**Searching crystals that contain oxygen for a target volume per atom**

Using ABINIT with LDA, we go through 13 crystals that contain oxygen, one at a time, to find a volume per atom of 14.49 Å³ within 0.20 Å³. We already have the mean atomic mass for all candidates, as listed below.

| candidate | structure | mean atomic mass (u) |
|---|---|---|
| MnO2 | R-3m | 29 |
| FeO | R-3m | 36 |
| In2O3 | R-3c | 56 |
| LiO | P4/mmm | 11 |
| KTaO3 | cubic perovskite | 54 |
| HfO2 | P4_2/nmc | 70 |
| NiO2 | P-3m1 | 30 |
| SnO2 | rutile | 50 |
| HfO2 | P2_12_12 | 70 |
| SmO | rock salt | 83 |
| SiO2 | rutile | 20 |
| GdAlO3 | cubic perovskite | 46 |
| TiO2 | I4_1/amd | 27 |

We let earlier results for crystals that contain oxygen guide the choice. In those, the ones with a higher mean atomic mass mostly have a larger volume per atom.

First up is HfO2 (P2_12_12). Its volume per atom is 10.34 Å³. The value falls short, so we look for a higher mean atomic mass. SmO has 83 u and gives 14.62 Å³. That lies close enough to 14.49 Å³, so this is the crystal the search was meant to find.